Which of these 9 crystals that contain ruthenium has a density of states near the Fermi level of 1.019 states/eV per atom, within 0.030 states/eV per atom? I calculated the density of states near the Fermi level with PBEsol in GPAW 26.7.0, one candidate at a time.

The table below gives the mean nearest-neighbour distance of each candidate, taken from earlier calculations.

| candidate | mean nearest-neighbour distance (Å) |
|---|---|
| Mn3In2Ru3C2 (P4mm) | 2.13 |
| Fe2PdRu (Pmmm) | 2.53 |
| Al6Cu2Ru (I4/mmm) | 2.50 |
| NbRu2 (cubic Laves) | 2.67 |
| Ni3RuSi2Ge2 (Pm) | 2.33 |
| RuB2 (Pmmn) | 1.93 |
| Zr2Ru3MoSi3 (Amm2) | 2.52 |
| PtRu2 (CdI2 type) | 2.61 |
| Fe3RuPb4 (R3) | 2.63 |

Among crystals that contain ruthenium, a larger mean nearest-neighbour distance has mostly gone with a higher density of states near the Fermi level in earlier results, so I let that guide which candidate to try.

I started with NbRu2, which gives 1.198 states/eV per atom. To bring the value down I chose Fe2PdRu, with a smaller mean nearest-neighbour distance (2.53 Å). It gives 1.038 states/eV per atom. That matches the target of 1.019 states/eV per atom within the tolerance, so this crystal is the one, found after two runs.